**Finding the biaxial strain in the (001) plane that gives CoPdSbAs (Pmm2) a chosen in-plane stress**

For CoPdSbAs (Pmm2), the in-plane stress should reach 3.520 GPa, within 0.400 GPa. The biaxial strain in the (001) plane needed is found with PBEsol in SIESTA. Calculations are available only at -2.4, -1.2, +1.2 and +2.4 %.

The first result, at -2.4 %, is -3.661 GPa. +1.2 % comes next and gives 1.745 GPa. It was chosen because the value so far is too low and more stretching needs more tensile stress. A linear estimate from the last two runs puts the target near +2.4 %. The closest available setting is +2.4 %, which gives 3.431 GPa. That lies close enough to the target of 3.520 GPa, and the search stops here.